The question is at which biaxial strain in the (100) plane the minimum direct gap of Na2Zn2O3 (P2_1/c) reaches 1.279 eV, within 0.004 eV. I answered it with PBEsol calculations in SIESTA. At the moment the only settings I can compute are -3.6, -2.4, -1.2 and 0 %.

I started at -1.2 %. That gives 1.219 eV.
That lies below the target. A second run at -3.6 % was needed to find the direction. It gives 1.280 eV.
This is close enough to 1.279 eV. The search ends after two runs.